## Candidates from crystals that contain tantalum with a target maximum zone-centre phonon frequency without LO shift

Which of 11 crystals that contain tantalum has a maximum zone-centre phonon frequency without LO shift of 383.8 cm⁻¹, within 20.0 cm⁻¹? The maximum zone-centre phonon frequency without LO shift is calculated for one candidate at a time with SevenNet-l3i5 in SevenNet 0.13.0.

From earlier calculations, the mean nearest-neighbour distance values are as follows.

| candidate | mean nearest-neighbour distance (Å) |
|---|---|
| TaVMoC3 (P3m1) | 2.147 |
| K2TaSbO6 (Fm-3m) | 2.170 |
| TaSbO4 (Pmn2_1) | 1.997 |
| BaSrTa2O6 (Fm-3m) | 2.220 |
| ZrTaW2Si4 (Pm) | 2.519 |
| TaAl (P-3m1) | 2.801 |
| Ti2TaNb2N5 (C2/m) | 2.138 |
| TiTaSnC (P3m1) | 2.347 |
| LuY5Ta2O14 (C2/m) | 2.103 |
| TaMo (CsCl type) | 2.801 |
| HfTi2TaO8 (P-4m2) | 1.977 |

Earlier results for crystals that contain tantalum show that those with a larger mean nearest-neighbour distance mostly have a lower maximum zone-centre phonon frequency without LO shift. This guides the choice. Run 1 is TaVMoC3. Its maximum zone-centre phonon frequency without LO shift is 625.2 cm⁻¹. To bring the value down, ZrTaW2Si4 is taken next, with a larger mean nearest-neighbour distance of 2.519 Å. It gives 461.4 cm⁻¹. Too high. The next choice is TaAl, whose mean nearest-neighbour distance is larger at 2.801 Å. It yields 394.2 cm⁻¹. This is the crystal sought, and the search ends.